The search runs over 12 crystals that contain aluminium. The target formation energy is -2.31 eV/atom, within 0.10 eV/atom. One candidate at a time gets a PBE+U calculation in VASP 6.6.1.

For each candidate, the mean atomic mass is already known. Here it is:

| candidate | structure | mean atomic mass (u) |
|---|---|---|
| Eu3AlSb3 | Cmce | 121.16 |
| EuAl2Bi2O7 | R32 | 61.32 |
| Gd15Al4Ga | R3 | 126.82 |
| SrGd2AlP3 | Cmce | 74.57 |
| Al2Ni2Bi2O9 | Pbam | 48.89 |
| VAlO3 | R-3 | 25.18 |
| Eu2Al3Au6 | R-3c | 142.43 |
| VZn3AlO6 | Cm | 33.64 |
| Lu3VAl5O14 | P321 | 40.64 |
| GdDyAl | Pnma | 115.58 |
| Gd4ZrAl9In6 | R-3m | 82.60 |
| Gd8Al3Co | P6_3mc | 116.49 |

For crystals that contain aluminium, a higher mean atomic mass mostly goes with a higher formation energy. That is what earlier results show. So it guides which candidate we pick.

We start with SrGd2AlP3. The result is -1.03 eV/atom. Too high. We move to VZn3AlO6, whose mean atomic mass is lower at 33.64 u. That gives -2.31 eV/atom. That result falls inside the tolerance. The search ends here with this crystal, after two runs.